The task is to find, among 16 crystals that contain nickel, a crystal with a maximum zone-centre phonon frequency without LO shift of 230.42 cm⁻¹ within 20.00 cm⁻¹. We use PET-OMat-S in UPET and treat the candidates one by one. The table below lists the mean nearest-neighbour distance for every candidate, taken from earlier calculations.

| candidate | structure | mean nearest-neighbour distance (Å) |
|---|---|---|
| Ni2TeCS2 | P2_1 | 2.02 |
| LaGaNi2Si | I4mm | 2.51 |
| CrNiB8 | C2/m | 1.79 |
| NbZn2Ni9 | P4/mmm | 2.53 |
| FeNi6Pt | Pmm2 | 2.50 |
| TiNi4W | C2/m | 2.55 |
| CoNi2RuSi8 | Cm | 2.34 |
| Ni3Sn2Sb2 | C2/m | 2.58 |
| In4NiAuSn4 | C2 | 2.74 |
| Ni3Ag | Fm-3m | 2.53 |
| Fe8Co3Ni | Pm-3m | 2.36 |
| CoNi4Pt3Si8 | Pm | 2.33 |
| Al4Ni3Cu2Pt | P3m1 | 2.41 |
| Al2Ni3Sb2 | Cm | 2.50 |
| Ni4Sn2BiSb | I4/mmm | 2.61 |
| Fe2CoNi4Pt | Pmmm | 2.50 |

The choice of the next candidate follows a trend seen in earlier results for crystals that contain nickel: a larger mean nearest-neighbour distance mostly comes with a lower maximum zone-centre phonon frequency without LO shift.

1. A first calculation, for NbZn2Ni9, returns 268.08 cm⁻¹.
2. We are above the target and move to Ni3Sn2Sb2, whose mean nearest-neighbour distance of 2.58 Å is larger. This gives 229.34 cm⁻¹.

This is the crystal the search looks for, and the search ends after two runs.